### Worked solution: a target band gap among crystals that contain potassium

Here I look among 8 crystals that contain potassium for one with a band gap of 3.012 eV within 0.100 eV, calculating each candidate in turn with PBEsol in SIESTA 5.4.2. All structures were first relaxed with r2SCAN, and I used them as they were. I use the known mean atomic mass of the candidates, given in the following table.

| candidate | mean atomic mass (u) |
|---|---|
| K3TaO8 (I-42m) | 35.5 |
| KLaHf2O6 (Amm2) | 63.1 |
| KMgNiIO6 (P312) | 34.5 |
| K3SiBr7 (P4/mbm) | 64.1 |
| KTaO3 (Pnma) | 53.6 |
| K3Mg2CdF9 (P-3m1) | 30.0 |
| K2ReBr6 (Fm-3m) | 82.6 |
| KAlGeO4 (P31c) | 29.0 |

In earlier results for crystals that contain potassium, the band gap is mostly smaller when the mean atomic mass is higher. This tells me which candidate to try.

My first choice is K3Mg2CdF9, which gives 5.393 eV. The value is too high, so the next candidate is K3SiBr7, with a higher mean atomic mass of 64.1 u. It yields 1.823 eV. Linear estimate: a mean atomic mass of about 52.7 u. Among the remaining crystals KTaO3 is closest, with 53.6 u, and I find 1.721 eV. Contrary to the rule of thumb, KTaO3 brings me further from the target. I note that the mean atomic mass is not all that counts and carry on. To bring the value up I need a lower mean atomic mass, so I calculate K3TaO8 (35.5 u) and find 2.994 eV. With this I have found the crystal for the target of 3.012 eV after four runs.